This part of the data set looks for a crystal among 11 point defects in crystals that contain cadmium whose change in volume per atom is -2.9 %, to within 0.2 %. Candidates are calculated one after the other with PBEsol in the unnamed code. Earlier calculations supply the distance to the site's neighbours of the candidates, and the table below gathers these values.

```
candidate   crystal structure                      defect  mean distance to neighbours (Å)
Cd3TeSe2               Cmc2_1  Cl-doped, cell of 36 atoms                             2.80
Sc6InCd                 P-6m2  Zr-doped, cell of 24 atoms                             3.14
CdSe                 wurtzite                    12.5% Zn                             2.47
Cd3Te2Se                   C2  Bi-doped, cell of 24 atoms                             2.86
Mg2ZnCd3O6                 Cm  Ni-doped, cell of 24 atoms                             1.94
Cd6Se5S                    R3                    4.17% Ag                             2.57
ZnCdSn2As4                I-4  In-doped, cell of 40 atoms                             2.64
CdTe                   P3_121                    8.33% Mn                             2.72
CdPb3Te4                 R-3m  Sb-doped, cell of 32 atoms                             3.08
ZnCd2Te3                 Imm2  Ga-doped, cell of 30 atoms                             2.77
CdSbS2Br                 C2/m                    16.7% Se                             2.68
```

Earlier results for point defects in crystals that contain cadmium show that those with a larger distance to the site's neighbours mostly have a larger change in volume per atom, and this guided the choice of candidates. For Ni-doped Mg2ZnCd3O6, the first crystal tried, the result is -3.2 %. Since the value lies below the target, the search moves to a larger distance to the site's neighbours and takes Cd6Se5S with 4.17% Ag (2.57 Å), which yields -0.5 %. Being above the target, this calls for a smaller distance to the site's neighbours. The next candidate is therefore CdSe with 12.5% Zn, whose distance to the site's neighbours of 2.47 Å leads to -2.8 %. This crystal is therefore the one the search was looking for, found after three runs.